Which of 11 crystals of space group R3m has an elastic constant C33 of 122 GPa, within 9 GPa? The elastic constant C33 is calculated with PBE+D3(BJ) in CP2K, one candidate at a time. The mean nearest-neighbour distance of each candidate is known from earlier calculations and is listed in the following table.

```
candidate   mean nearest-neighbour distance (Å)
Al2PN                                     2.024
Al2SbAs                                   2.516
ZnSnN2                                    2.056
ZnGeN2                                    1.887
ZnSiN2                                    1.780
Cd2SeS                                    2.572
GaBSbAs                                   2.233
AlGaIn2Sb4                                2.725
GaInAsP                                   2.484
Al2AsP                                    2.387
InAuSb2                                   2.726
```

Among crystals of space group R3m, those with a larger mean nearest-neighbour distance have mostly been found to have a lower elastic constant C33. The choice is guided accordingly.

The first candidate is ZnSnN2, and its elastic constant C33 comes out as 232 GPa.

The value exceeds the target. Next, Al2AsP is chosen for its larger mean nearest-neighbour distance (2.387 Å), and 158 GPa is obtained.

By a straight line through the last two points, the target lies near a mean nearest-neighbour distance of 2.548 Å. Cd2SeS, with 2.572 Å, comes closest and gives 85 GPa.

A straight line through the last two results puts the target at a mean nearest-neighbour distance of about 2.478 Å. Of the candidates left, GaInAsP comes nearest, at 2.484 Å. It gives 133 GPa.

A straight line through the last two results puts the target at a mean nearest-neighbour distance of about 2.504 Å. Of the remaining candidates, Al2SbAs comes nearest (2.516 Å) and gives 123 GPa.

This crystal is accordingly taken as the one that was looked for, and no further crystals are examined.